The question was at which share of Te replaced by Se the mean nearest-neighbour distance of HgTe (zinc blende) would reach 2.78 Å, within 0.02 Å, and we answered it with PET-MAD-S 1.6+D3(BJ) calculations in UPET 0.3.1. Only the settings 0, 25, 50, 75 and 100 % are admissible for the calculations.

Our first try was at 50 %, which came out at 2.72 Å. The value so far was too low. One point could not tell us the direction, so a second run at 25 % was needed, and it gave 2.75 Å.

We were moving the right way without getting there yet, so we pushed on to 0 % and got 2.83 Å. In the end no setting worked. The target of 2.78 Å lay between the results for 0 % and 25 %, which were neighbours, but neither result fell within the tolerance. The closer one was 25 %, with 2.75 Å. A straight line between the two results reached the target at about 16 %.